Locating a crystal of required maximum zone-centre phonon frequency without LO shift among crystals of space group Pnma

Among 8 crystals of space group Pnma we look for a crystal whose maximum zone-centre phonon frequency without LO shift is 207 cm⁻¹ to within 8 cm⁻¹. Each candidate is calculated separately with r2SCAN, using the unnamed plane-wave code.

The table below gives the mean nearest-neighbour distance of every candidate, taken from earlier calculations.

| candidate | mean nearest-neighbour distance (Å) |
|---|---|
| CsGeBr3 | 2.89 |
| LaLuO3 | 2.24 |
| TlAgTe | 3.00 |
| BaBr2 | 3.29 |
| CsPbBr3 | 3.12 |
| CsSnBr3 | 3.02 |
| Sc2Se3 | 2.75 |
| ThS2 | 2.85 |

For crystals of space group Pnma, earlier results suggest that a larger mean nearest-neighbour distance usually comes with a lower maximum zone-centre phonon frequency without LO shift, so the choice follows that trend.

The calculation for CsSnBr3, the first candidate, gives a maximum zone-centre phonon frequency without LO shift of 189 cm⁻¹.

The result is below the target. The next candidate should have a smaller mean nearest-neighbour distance, and TlAgTe (mean nearest-neighbour distance 3.00 Å) gives 127 cm⁻¹.

With TlAgTe, the value went in the wrong direction. The mean nearest-neighbour distance evidently does not decide the result on its own, and the search goes on. Since the value falls short of the target, we turn to a crystal with a smaller mean nearest-neighbour distance, ThS2 (2.85 Å). Its result is 334 cm⁻¹.

Joining the last two results by a straight line gives a mean nearest-neighbour distance of about 2.94 Å for the target. Among those left, CsGeBr3 is closest, at 2.89 Å, and it gives 211 cm⁻¹.

This crystal is the one sought, and the search ends.